# Finding the thickness of a film with (001) faces at which ZrSi2 (Cmcm) reaches a target work function

To find the thickness of a film with (001) faces that brings the work function of ZrSi2 (Cmcm) to 4.296 eV (tolerance 0.005 eV), we ran a series of LDA calculations in SIESTA 5.4.2. Structural relaxation had been carried out beforehand with PBE. Only the settings 3.7, 5.5, 7.4 and 9.2 Å are accessible in the present set of runs.

The first run, at 5.5 Å, gives 4.282 eV. The value falls short of the target, and with a single run the direction is unknown. At 7.4 Å, a second calculation gives 4.295 eV. This lies within the tolerance, and the search for 4.296 eV ended after two runs.